### Search among crystals that contain cadmium for a wanted band gap

The task was to find which of 10 crystals that contain cadmium had a band gap of 1.7 eV, within 0.1 eV. The band gap was calculated with rSCAN in GPAW 26.7.0 for one candidate at a time. The crystal structures had been relaxed beforehand with r2SCAN. The following table lists the mean atomic mass, already known for each candidate.

| candidate | structure | mean atomic mass (u) |
|---|---|---|
| CdGeP2 | I-42d | 62 |
| ZnCd5Te6 | P31m | 116 |
| Mg2ZnCdS4 | Cm | 44 |
| CdHgTeS | P3m1 | 118 |
| Mg2ZnCdSe4 | Cm | 68 |
| Cd2TeSe | I-42d | 108 |
| Cd6TeSe3S2 | Pm | 92 |
| In2CdTe4 | Ama2 | 122 |
| CdZnS2 | P3m1 | 60 |
| CsCdBr3 | cubic perovskite | 97 |

The choice of the next candidate followed earlier results for crystals that contain cadmium, in which a higher mean atomic mass was mostly accompanied by a smaller band gap. The search began with CdGeP2. Its band gap was calculated as 1.2 eV. With the result too low, we chose Mg2ZnCdS4, whose mean atomic mass of 44 u was lower. Its calculation gave 2.6 eV. A linear estimate based on the last two results gave a mean atomic mass of about 56 u. CdZnS2, with 60 u, came nearest of the candidates left and gave 1.8 eV. This was the crystal in question, found after three runs.